This search covers 12 crystals that contain thorium. It seeks a minimum optical phonon frequency of 45.4 cm⁻¹ (tolerance 4.0 cm⁻¹) and calculates it with r2SCAN in VASP for one candidate at a time.

The table lists the volume per atom of every candidate, taken from earlier calculations.

| candidate | volume per atom (Å³) |
|---|---|
| Th2Pd (I4/mcm) | 26.676 |
| ThNi2H2 (P6/mmm) | 11.301 |
| Th3Ge2 (P4/mbm) | 26.621 |
| ThAl2 (P6/mmm) | 23.418 |
| Th2In (I4/mcm) | 30.847 |
| Th3Al2 (P4/mbm) | 27.564 |
| ThHg2 (P6_3/mmc) | 25.994 |
| ThRu2 (cubic Laves) | 18.586 |
| ThPd2H2 (P6/mmm) | 13.589 |
| ThTiB4 (Cmmm) | 11.440 |
| ThB6 (Pm-3m) | 9.910 |
| ThTi2O6 (C2/m) | 12.935 |

The choice is guided by earlier results for crystals that contain thorium: where the volume per atom is larger, the minimum optical phonon frequency is mostly lower. For ThTiB4, the first candidate, the result is 127.4 cm⁻¹. Too high. Next comes ThHg2, with a larger volume per atom of 25.994 Å³, giving 57.8 cm⁻¹. Joining the last two results by a straight line points to a volume per atom of about 28.587 Å³. Among the rest, Th3Al2, at 27.564 Å³, is closest. Its result is 46.7 cm⁻¹. With this result the search is complete: this crystal meets 45.4 cm⁻¹.